We want the biaxial strain in the (0001) plane at which Cu (hcp) has a Fermi velocity of 14.60 ×10⁵ m/s, to within 0.03 ×10⁵ m/s. To find it we run sX-LDA in VASP 6.6.1 at several settings. Before these calculations, all structures had been relaxed with r2SCAN. Runs are possible only at 0, +1.5, +3 and +4.5 %.

Our first setting is +3 %. It gives 14.91 ×10⁵ m/s. We are above the target and do not yet know which way to move. So the next run is at 0 %, which gives 14.53 ×10⁵ m/s. The target lies between the results at 0 % and +3 %, so the next run is at +1.5 %, between the two. It gives 14.60 ×10⁵ m/s. That meets the target of 14.60 ×10⁵ m/s within the tolerance, so no further runs are needed.

All runs from the steps above are gathered here in order of execution.

```
strain (%)  mean Fermi velocity (×10⁵ m/s)
3                                    14.91
0                                    14.53
1.5                                  14.60
```